Which of 16 crystals of space group P3m1 that contain carbon has an elastic constant C13 of 123 GPa, within 7 GPa, is determined with SevenNet-l3i5 in SevenNet 0.13.0, the elastic constant C13 being calculated for one candidate at a time.

The formation energy of each candidate is known from earlier calculations and is listed below.

```
candidate	formation energy (eV/atom)
TaV2MoCN3	-0.659
Si5GeSnC5	0.141
ZrWC	-0.341
Ta2WCN2	-0.587
Ta2GeC	0.037
Ta3VCN3	-0.868
TiSi2SnC2	0.348
NbVSi3C5	-0.046
NbVCN	-0.707
TaNbSi3C5	-0.078
Si5SnPbC5	0.195
Si7SnC8	-0.064
Ti3V3Si2C4	-0.747
MoGeSnC	0.712
Ta2NbCN2	-0.792
HfSi5SnC5	0.143
```

The choice is guided by earlier results for crystals of space group P3m1 that contain carbon, in which those with a higher formation energy mostly have a lower elastic constant C13. An elastic constant C13 of 145 GPa is obtained for the first candidate, Ti3V3Si2C4. Too high a value is obtained, so the search moves to a higher formation energy. For TaV2MoCN3, with -0.659 eV/atom, the result is 215 GPa. The value obtained for TaV2MoCN3 does not follow the expected tendency and moves away from the target. The formation energy alone is thus not decisive, and the search proceeds. As the value is too high, Si5GeSnC5 is calculated next, its formation energy being higher at 0.141 eV/atom. The result is 109 GPa. From a linear estimate through the last two results, the target corresponds to a formation energy of about 0.035 eV/atom. The closest remaining candidate is Ta2GeC, with 0.037 eV/atom, which yields 128 GPa. This crystal is therefore the one sought, and the search is ended.